# Selection of a crystal with a given surface energy from films that contain manganese

A surface energy of 1.18 J/m², within 0.06 J/m², is looked for among 12 films that contain manganese. Candidates are calculated singly with PBEsol in GPAW. From earlier calculations, the following values of mean nearest-neighbour distance are available for the candidates:

| candidate | crystal structure | film | mean nearest-neighbour distance (Å) |
|---|---|---|---|
| LaMn2Si2(101) | I4/mmm | 3.7 Å | 2.47 |
| MnRh(110) | CsCl type | 6.3 Å | 2.54 |
| CaMn2Ge2(100) | I4/mmm | 7.9 Å | 2.51 |
| MnAu2(110) | I4/mmm | 7.1 Å | 2.74 |
| MnTe2(001) | Pa-3 | 12.6 Å | 2.57 |
| MnCdCoSi(110) | P4mm | 7.8 Å | 2.42 |
| V2MnCo(110) | P4/mmm | 4.0 Å | 2.31 |
| La2MnGa6(111) | Fm-3m | 5.1 Å | 2.61 |
| TaMn2Al(110) | Heusler | 6.3 Å | 2.54 |
| Mn2SiGe(100) | P2_1 | 13.7 Å | 2.34 |
| MnCoSi(010) | Pnma | 5.4 Å | 2.30 |
| MnNi2Sb(110) | Heusler | 8.4 Å | 2.50 |

For films that contain manganese, earlier results indicate that the surface energy is mostly lower when the mean nearest-neighbour distance is larger. This trend was applied when selecting candidates.

1. For MnTe2(001), the first candidate, a surface energy of 0.62 J/m² is calculated.
2. With the result below the target, MnNi2Sb(110) is calculated next, as its mean nearest-neighbour distance of 2.50 Å is smaller. This yields 1.17 J/m².

The target of 1.18 J/m² is met within the tolerance, so this crystal is the one that was looked for.